Using SevenNet-l3i5 calculations in SevenNet, one crystal at a time, we look among 8 crystals of space group Pmmm that contain ruthenium for a Young's modulus of 203.78 GPa, within 3.00 GPa.

We start from what earlier calculations have already established, namely the volume per atom of each candidate, given in the table that follows.

| candidate | volume per atom (Å³) |
|---|---|
| Ni7PdPtRu3 | 12.513 |
| HfRu2W | 16.347 |
| CoNiPtRu | 12.795 |
| Al8CuPtRu6 | 13.731 |
| Ir2RuWO8 | 11.282 |
| Ti2CoCu2Pt2Ru | 13.810 |
| CoNiRu2 | 12.284 |
| CoCuRu2 | 12.616 |

For crystals of space group Pmmm that contain ruthenium, earlier results indicate that volume per atom and Young's modulus mostly run against each other. A larger volume per atom tends to mean a smaller value of Young's modulus, and we let this steer the search.

First we calculate Ti2CoCu2Pt2Ru and obtain a Young's modulus of 145.94 GPa. We are below the target and therefore move to a smaller volume per atom. For CoNiRu2, at 12.284 Å³, we find 239.97 GPa. A straight line through the last two results puts the target at a volume per atom of about 12.871 Å³. Of the candidates left, CoNiPtRu comes nearest with 12.795 Å³, and it gives 205.61 GPa. We have therefore found the crystal we were looking for, after three runs in total.